To identify, among 11 films with (11-20) faces, a crystal with an ionisation energy of 5.8 eV to within 0.1 eV, PBEsol calculations in VASP are carried out for one candidate after another. Structural relaxation had been carried out in advance with PBE. For each candidate the band gap has been computed before, and the results are set out here.

```
candidate          crystal structure                     film  band gap (eV)
SiC(11-20)                     P-6m2                   10.8 Å            0.6
AlGa2As3(11-20)                 P3m1                    8.1 Å            1.0
Al2PN(11-20)                    P3m1                   15.7 Å            0.5
CaAl2SiPb(11-20)                P3m1                    8.7 Å            0.2
Cd5Te2Se2S(11-20)                R3m                    4.5 Å            1.9
LiAlO2(11-20)                   R-3m                    4.2 Å            2.5
B2PN(11-20)                      R3m                    5.8 Å            1.1
Li2NbBiO6(11-20)                 R-3                    7.9 Å            0.9
CdHgTeSe(11-20)                    –   9 Å, Te at the surface            1.1
Al2InN3(11-20)                     –  10 Å, In at the surface            1.1
Si2GeSn(11-20)                   R3m          8.2 Å, H-capped            1.0
```

In earlier results for films with (11-20) faces, the band gaps and ionisation energies have mostly risen together, a larger band gap usually meaning a higher ionisation energy. The selection follows this pattern.

We begin with SiC(11-20), which gives 5.1 eV. Being too low, the result points towards a larger band gap. The choice falls on B2PN(11-20) (1.1 eV), which gives 5.4 eV. Of the candidates not yet calculated, Cd5Te2Se2S(11-20), with a band gap of 1.9 eV, lies nearest to the linear estimate of 1.8 eV. It gives 5.7 eV. This crystal therefore meets the requirement, and the search is complete.